Which of 10 films that contain iridium has a density of states near the Fermi level of 1.021 states/eV per atom, within 0.040 states/eV per atom? We calculate the density of states near the Fermi level one candidate at a time with PBE in VASP. The table below lists the mean nearest-neighbour distance for each candidate, as known from earlier calculations.

| candidate | crystal structure | film | mean nearest-neighbour distance (Å) |
|---|---|---|---|
| Ni2Ir4P3(111) | – | 10 Å, Ni at the surface | 2.37 |
| Co3Ni2PtIr2(100) | – | 10 Å, Pt at the surface | 2.50 |
| Al3NiCuIr(110) | P4mm | 6.3 Å | 2.52 |
| Nb2Rh3Ir3(111) | – | 9 Å, Rh at the surface | 2.64 |
| ZnIr2Si2(0001) | P-3m1 | 5.5 Å | 2.43 |
| IrMo(110) | Pmma | 5.9 Å | 2.57 |
| Al2PtIr(110) | P4/mmm | 6.1 Å | 2.62 |
| Al4CuIr(100) | I422 | 12.1 Å | 2.51 |
| Pt2Ir(001) | Immm | 8.3 Å | 2.69 |
| NiIrSi2(100) | Pmn2_1 | 5.2 Å | 2.31 |

Earlier results for films that contain iridium show that those with a larger mean nearest-neighbour distance mostly have a higher density of states near the Fermi level. This guides the choice of candidates. A first run on ZnIr2Si2(0001) yields 0.298 states/eV per atom. The value lies below the target. Next is IrMo(110), whose mean nearest-neighbour distance of 2.57 Å is larger, and it gives 1.048 states/eV per atom. The search is therefore over: this crystal meets 1.021 states/eV per atom.